The task is to find the share of Zn replaced by Co that brings the density of MgZn3Cd2O6 (Cm) to 5.314 g/cm³, within 0.009 g/cm³. Calculations with PET-OMat-S in UPET answer it. We restrict the search to 0, 33.3, 66.7 and 100 %, since the setup allows runs at these settings only.

The first result is 5.259 g/cm³, at 100 %.
Because the first run starts at the end of the available range and falls short of the target, the search continues only on the remaining side. Setting 66.7 % follows and yields 5.320 g/cm³.
This lies within the tolerance, and the search closes after two runs.